Control of density in Tl2Ni3S2 (R-3m) by biaxial strain in the (10-10) plane

For Tl2Ni3S2 (R-3m), the biaxial strain in the (10-10) plane is varied until the calculated density equals 9.55 g/cm³ within 0.03 g/cm³. All runs use PBEsol in VASP 6.6.1. Calculations are available only at the following settings: -3, -1.5, 0, +1.5 and +3 %.

The first run, at 0 %, gives 9.28 g/cm³.

The value so far is too low. Since stretching a crystal usually lowers its density, the next run uses -3 %, which gives 9.53 g/cm³. This satisfies the tolerance, and the search is concluded.